Strain along [001] under uniaxial stress and the mean nearest-neighbour distance of Co3S4 (Fd-3m)

The strain along [001] under uniaxial stress is varied until the calculated mean nearest-neighbour distance of Co3S4 (Fd-3m) comes within 0.0007 Å of 2.1567 Å. All runs use MACE-MPA-0 in MACE. Runs are restricted to the settings -1.5, -0.75, 0, +0.75 and +1.5 %.

The search begins at +0.75 %, where the result is 2.1640 Å.

At this stage the result was too high. It is known that stretching a crystal usually moves its atoms apart. Accordingly, the search moved to 0 %, where the calculated value was 2.1621 Å.

The straight line through the two most recent points crosses the target at about -2.13 %. A run at -1.5 %, the nearest available setting, gives 2.1544 Å.

A straight line through the last two runs reaches the target at about -1.05 %. The nearest available setting, -0.75 %, gives 2.1580 Å.

No available setting met the tolerance. The target of 2.1567 Å lies between the results for the neighbouring settings -1.5 % and -0.75 %, but neither falls within the tolerance. The closer of the two is -0.75 %, with 2.1580 Å. Linear interpolation between the two results places the target at about -1.02 %.